**Candidates for a given minimum direct gap from crystals that contain silver**

The goal is to find, among 10 crystals that contain silver, a crystal with a minimum direct gap of 2.541 eV. A deviation of 0.090 eV is accepted. The minimum direct gap of each candidate is computed separately with vdW-DF3-opt2 in Quantum ESPRESSO. For each candidate, the mean nearest-neighbour distance is already available from earlier calculations. These values are collected in the following table.

| candidate | mean nearest-neighbour distance (Å) |
|---|---|
| AlAgO2 (P6_3/mmc) | 1.976 |
| AgGaS2 (I-42d) | 2.360 |
| CdAg2SiTe4 (I-42m) | 2.644 |
| ScAgO2 (P6_3/mmc) | 2.087 |
| HfBeAg2S4 (I-42m) | 2.263 |
| BeAg2GeS4 (I-42m) | 2.246 |
| AgNbO3 (P4mm) | 2.074 |
| InAgO2 (P6_3/mmc) | 2.112 |
| Zn2AlAgSe4 (I-42m) | 2.444 |
| BeAg2SnS4 (I-42m) | 2.267 |

Among crystals that contain silver, a larger mean nearest-neighbour distance mostly goes with a smaller minimum direct gap. The search uses this rule to choose the next candidate. We start with AgGaS2. The calculation gives 0.842 eV. The result falls short of the target. So we choose AlAgO2, whose mean nearest-neighbour distance is smaller at 1.976 Å. Its result is 2.527 eV. This is the crystal that was looked for. No further candidates need to be checked.